Selecting a crystal with a set change in volume per atom from point defects in crystals that contain sulfur

Which of 15 point defects in crystals that contain sulfur has a change in volume per atom of 1.980 %, within 0.200 %? Candidates are calculated one at a time with r2SCAN+D3(BJ) in the unnamed plane-wave code.

Each candidate's distance to the site's neighbours, as obtained in earlier calculations, is given here.

| candidate | crystal structure | defect | mean distance to neighbours (Å) |
|---|---|---|---|
| TaS2 | P6_3/mmc | P-doped, cell of 24 atoms | 2.453 |
| TaW2MoS8 | Pmm2 | P-doped, cell of 24 atoms | 2.429 |
| Cu2ZnSnS4 | I-4 | O-doped, cell of 32 atoms | 2.241 |
| Ta2W2TeS7 | P3m1 | V-doped, cell of 48 atoms | 2.509 |
| Y2CS | R-3m | P-doped, cell of 28 atoms | 2.705 |
| Hf3Te2S4 | P3m1 | Zr-doped, cell of 36 atoms | 2.587 |
| Bi2Te2S | R-3m | P-doped, cell of 35 atoms | 2.696 |
| W3MoS8 | P-6m2 | Sb-doped, cell of 36 atoms | 2.770 |
| Bi2S2O | P4/nmm | 12.5% P | 2.571 |
| NbMo3S8 | Pmm2 | 12.5% P | 2.404 |
| Pt2Sn3S10 | C2/m | Cl-doped, cell of 45 atoms | 2.738 |
| Cd8TeSe3S4 | Pm | P-doped, cell of 32 atoms | 2.489 |
| TiS2 | Fd-3m | 12.5% Se | 2.552 |
| TaNb3Se4S4 | P3m1 | 25% N | 2.094 |
| HfSn3SeS7 | R3m | Ga-doped, cell of 48 atoms | 2.511 |

Earlier results for point defects in crystals that contain sulfur indicate that those with a larger distance to the site's neighbours mostly have a larger change in volume per atom, and the search uses this.

First, P-doped Bi2Te2S is calculated. Its change in volume per atom is −2.169 %. This is too low, so the next candidate has a larger distance to the site's neighbours: Cl-doped Pt2Sn3S10, with 2.738 Å. It gives −0.332 %. The result lies below the target, so the search moves to a larger distance to the site's neighbours. Sb-doped W3MoS8, at 2.770 Å, gives 1.819 %. With this crystal the target 1.980 % is met, and the search ends after three runs.